Among 11 crystals of three elements, we want one whose formation energy is −0.36 eV/atom, within 0.06 eV/atom. The formation energy is calculated for each candidate in turn, with PBE in VASP.

The mean nearest-neighbour distance for each candidate is already known from earlier calculations:

```
candidate   structure  mean nearest-neighbour distance (Å)
TiVC2            R-3m                               2.1077
KAu4Ge2        I4/mcm                               2.7443
AlBi3O6            Cm                               2.0807
CrPtSe2         P-3m1                               2.6262
MgZnO2          P-4m2                               1.9912
Cd5SeS4           R3m                               2.5777
Mn3Cr3Ge2       P-6m2                               2.5009
Ag2AuIr          Pmm2                               2.8139
TiMoN2           Pmm2                               2.1505
Ni2Ir3Si10     I4/mmm                               2.4069
RuBiO3            R3m                               2.0667
```

Among crystals of three elements, those with a larger mean nearest-neighbour distance mostly have a higher formation energy as well, judging by earlier results. That shapes which candidate we try.

We start with TiVC2. Its formation energy is −0.71 eV/atom.

That is too low, so we move to a crystal with a larger mean nearest-neighbour distance: Ni2Ir3Si10, at 2.4069 Å. It gives −0.46 eV/atom.

Linear estimate from the last two results: a mean nearest-neighbour distance of about 2.5266 Å. Among the candidates left, Mn3Cr3Ge2 is closest (2.5009 Å) and gives −0.02 eV/atom.

Closing note on this search. The results so far, read together with the guiding rule, put the mean nearest-neighbour distance of the wanted crystal between 2.4069 Å and 2.5009 Å. Among the candidates not yet tried, none has a mean nearest-neighbour distance in that range. Nearest so far: −0.46 eV/atom, for Ni2Ir3Si10.